Search for a specified ionisation energy in single layers

Using PBE0@PBE in GPAW, we calculate the ionisation energy of 12 single layers one by one until a value of 7.18 eV, within 0.10 eV, is found. Prior to these calculations, the structures were relaxed with PBE. Values of band gap for all candidates, known from earlier calculations, are collected in the table below.

| candidate | band gap (eV) |
|---|---|
| PbO | 4.2 |
| CdBr2 | 5.1 |
| ZnGeBr6 | 3.2 |
| MoTe2 | 2.2 |
| MoS2 | 2.8 |
| AlSe | 3.4 |
| MoSe2 | 2.6 |
| AgBP2S6 | 3.0 |
| MgSbSe3 | 2.6 |
| Sb2Se3 | 1.5 |
| Hf3TeS5 | 2.4 |
| SnS2 | 3.1 |

Among single layers, a larger band gap mostly goes with a higher ionisation energy, according to earlier results. The search uses this trend.

The calculation begins with MoTe2 and yields 5.33 eV. The value is too low. We therefore turn to PbO, whose band gap is larger at 4.2 eV, and obtain 5.77 eV. Since the result falls short of the target, the next candidate has a larger band gap. This is CdBr2 (5.1 eV), which gives 8.54 eV. The results indicate that the wanted crystal should have a band gap between 4.2 eV and 5.1 eV, in line with the rule used to select candidates. None of the candidates not yet computed lies in this range. The closest value obtained was 8.54 eV, for CdBr2, with 7.18 eV as the target. The search comprised three runs in total.